Here we have 12 crystals that contain zinc, and we want the one whose transverse speed of sound is 3.6 km/s, give or take 0.1 km/s. The transverse speed of sound of each candidate gets calculated with SevenNet-l3i5 in SevenNet, one after the other. We can write down the mean nearest-neighbour distance for each candidate, since earlier calculations already give it:

| candidate | mean nearest-neighbour distance (Å) |
|---|---|
| VZn3 (Cu3Au type) | 2.71 |
| NbZn2 (cubic Laves) | 2.67 |
| ZnSiO3 (C2/m) | 1.78 |
| MgZnGeSnO6 (R3) | 1.97 |
| Zn3CdO4 (Pm-3m) | 2.24 |
| Mg2ZnHgO4 (P4mm) | 2.10 |
| Zn3Al2O6 (R3m) | 1.95 |
| ZrHf3Zn4O12 (R3) | 2.01 |
| Zn3CdTe2SeS (Amm2) | 2.53 |
| ZnCd4O5 (R-3m) | 2.33 |
| Mg3ZnSe4 (Cm) | 2.54 |
| ZnCoPdPt (Pmm2) | 2.66 |

We can lean on earlier results here. For crystals that contain zinc, a larger mean nearest-neighbour distance mostly comes with a lower transverse speed of sound. The search opens with MgZnGeSnO6, with a transverse speed of sound of 3.2 km/s. The result lies below the target. The next candidate therefore has a smaller mean nearest-neighbour distance, namely ZnSiO3 at 1.78 Å, and gives 3.6 km/s. Here we have it: this crystal is the one we wanted.